At what biaxial strain in the (0001) plane does the minimum direct gap of WMoSeS3 (P3m1) reach 1.64 eV, within 0.02 eV? Calculations with optB88-vdW in CP2K were used to find out. Calculations are available only at the following settings: -1, 0, +1 and +2 %.

A first calculation at 0 % yields 1.50 eV. This falls short of the target, but a single run cannot tell which way to go. A second run at +2 % gives 1.27 eV. A straight-line estimate through the last two runs lands at about −1.2 %. Since −1 % is the nearest available setting, that was run next, giving 1.64 eV. That meets the target within the tolerance, which ends the search after three runs.